### The biaxial strain in the (10-10) plane at which B6P (R-3m) reaches a target strain normal to the plane

This section looks at the strain normal to the plane of B6P (R-3m). We look for the biaxial strain in the (10-10) plane where it equals 0.381 %, within 0.070 %. All runs use PBEsol in VASP. Only the following settings are possible for the runs: -2, -1, +1 and +2 %.

We start at −2 %. The result is 0.767 %. The result was too high, so the setting had to change. From physics, a crystal that is stretched in a plane usually gets thinner across it. This points to +1 %, which gave −0.355 %. A linear estimate from the last two runs gives about −1.0 %. The closest setting we have is −1 %. The run there gives 0.370 %. So the target of 0.381 % is met within the tolerance. It took three runs.